Calculations with rev-vdW-DF2 in VASP 6.6.1, performed for one candidate at a time, were used to find which of 11 crystals that contain molybdenum has a mean nearest-neighbour distance of 2.5007 Å, within 0.0200 Å. The mean atomic mass of each candidate is already known and listed below.

| candidate | structure | mean atomic mass (u) |
|---|---|---|
| TaMoTe3S | P3m1 | 115.3 |
| ZrMoSn2Se4S4 | P3m1 | 72.4 |
| W3MoTe8 | Imm2 | 139.0 |
| TiMoTe2Se2 | P3m1 | 92.8 |
| W2Mo2Te7Se | Pm | 127.6 |
| TiMoTe3Se | P3m1 | 100.9 |
| Mo3Se2S4 | P3m1 | 63.8 |
| WMo6C7 | P-6m2 | 60.3 |
| WMoO6 | Pmc2_1 | 47.0 |
| TaMoTeS3 | P3m1 | 83.4 |
| ReMo3Se3S5 | Pm | 72.6 |

Among crystals that contain molybdenum, a higher mean atomic mass has mostly gone with a larger mean nearest-neighbour distance in earlier results. The search was guided by this relation. The first candidate, WMo6C7, gives a mean nearest-neighbour distance of 2.1928 Å. The result falls short of the target. Moving to a higher mean atomic mass, we calculated TiMoTe2Se2 (92.8 u) and obtained 2.6221 Å. Assuming a linear relation between the last two points, the target corresponds to a mean atomic mass of roughly 83.6 u. Among the candidates left, TaMoTeS3 is closest at 83.4 u, and it yields 2.4993 Å. This crystal is therefore the one sought, and the search ended after three runs.